The question is which strain along [110] under uniaxial stress gives Na2TaNbO6 (Fm-3m) a volume per atom of 12.699 Å³, to within 0.008 Å³, and it is answered by MACE-MPA-0 calculations in MACE 0.3.16. Here the available settings are -1, 0, +1 and +2 %, and results exist for no others.

We begin at +1 % and obtain 12.804 Å³.
We know that stretching a crystal usually gives it more volume. With the value so far too high, this tells us to continue with 0 %, and that run yields 12.753 Å³.
On a straight line through the last two points, the target lies at about -1.1 %. The closest setting we can use is -1 %, and there the result is 12.702 Å³.
The result agrees with 12.699 Å³ to within the tolerance, and no further runs are needed.